The band gap of 16 crystals that contain aluminium is computed candidate by candidate at the TPSS level in VASP 6.6.1 until a value of 1.221 eV within 0.070 eV is obtained. The geometries used here were obtained from an earlier relaxation with PBEsol.

The mean atomic mass of each candidate, known beforehand, is listed below.

```
candidate,structure,mean atomic mass (u)
Al3Ga2InAs6,Pm,65
Sc3AlIr4,Im-3m,116
Sc2AlN3,I4/mmm,26
YAl2GaN4,P-42m,34
Al3AsP2,Imm2,36
Al2Ga2SiCO2,P3m1,33
AlCu,Pmmn,45
HfAlNi2,Heusler,81
Sc2AlGaN4,P3m1,30
Al2GaAs3,I-4m2,58
Al2Cu4Pt,R3m,72
Al2Ga2InP5,Pm,46
TaAl3,I4/mmm,65
ScAlIr2,P4/mmm,114
AlGaAsN,I2_12_12_1,46
AlBAs2,P-4m2,47
```

For crystals that contain aluminium, it is known from earlier results that the band gap is mostly smaller where the mean atomic mass is higher. This relation is applied when candidates are chosen.

The search begins with YAl2GaN4, for which a band gap of 1.842 eV is calculated. The value exceeds the target, so a candidate with a higher mean atomic mass is chosen. For Al2GaAs3 (58 u), 1.423 eV is obtained. The target is estimated at a mean atomic mass of about 70 u by a straight line through the last two points, and Al2Cu4Pt, with 72 u, is the closest remaining choice. It gives 0.000 eV. The result lies below the target, and the next candidate is therefore Al3Ga2InAs6, whose mean atomic mass is lower at 65 u. A value of 1.161 eV is obtained. This result is within the tolerance, so this crystal was identified as the one sought.